Th3B2C3 (P2/m): the strain along [001] under uniaxial stress required for a given mean nearest-neighbour distance

Calculations with r2SCAN in the unnamed plane-wave code were used to find the strain along [001] under uniaxial stress at which Th3B2C3 (P2/m) has a mean nearest-neighbour distance of 2.0579 Å, within 0.0010 Å. The answer has to be looked for among -2, -1, 0, +1 and +2 %, since runs are possible at these settings only.

First, a run at 0 % was made, giving 2.0646 Å.

So far the value is too high. The next setting, -1 %, was picked on the side indicated by the fact that stretching a crystal usually moves its atoms apart, and it gave 2.0581 Å.

The tolerance is met by this value, so the search was concluded.